# Which strain along [100] under uniaxial stress gives the target mean nearest-neighbour distance for Pd2Pt2Si3Ge (Pm)

I searched for the strain along [100] under uniaxial stress that gave Pd2Pt2Si3Ge (Pm) a mean nearest-neighbour distance of 2.4184 Å within 0.0008 Å, calculating each setting with PBEsol in VASP. Runs were possible at -3.6, -2.4, -1.2 and 0 % and at no other settings.

Starting at 0 %, I got 2.4340 Å. The result so far was too high, and stretching a crystal usually moves its atoms apart. That pointed to -1.2 % as the next setting, which gave 2.4284 Å. The last two runs, joined by a straight line, pointed to about -3.3 %. The closest setting I could use was -3.6 %, and it gave 2.4181 Å. With that run inside the tolerance, the search was complete after three runs.